At which biaxial strain in the (110) plane does the band gap of CsAu (CsCl type) come to 0.722 eV, within 0.007 eV? This was answered with PBEsol calculations in VASP. Runs were possible only at -2.4, -1.2, 0, +1.2 and +2.4 %.

A first calculation at +2.4 % returned 0.797 eV. An initial value above the target, obtained at the limit of the range, left settings on only one side to try. Next was +1.2 %: 0.785 eV. The direction was right, the step too small. The next run, at -1.2 %, gave 0.736 eV. A straight line through the two latest runs gave about -1.9 % for the target, so the next run was at -2.4 %, the closest available. It gave 0.699 eV. Results for the neighbouring settings -2.4 % and -1.2 % fell on either side of 0.722 eV, both outside the tolerance, so no setting was found. Interpolating linearly gave about -1.7 %. The closest run was -1.2 %, with 0.736 eV.